## The density of CaHfAl2O6 (R32) as a function of pressure

The question here: at what pressure does the density of CaHfAl2O6 (R32) reach 6.42 g/cm³, within 0.01 g/cm³? We answer it with r2SCAN calculations in VASP. Keep in mind that the runs are limited to 0, 2.5, 5, 7.5 and 10 GPa.

A first run at 2.5 GPa comes out at 6.35 g/cm³. We are too low at the moment. Recall that pressure raises the density. Following that, we try 5 GPa next, which gives 6.42 g/cm³. This lands close enough to 6.42 g/cm³, and we stop.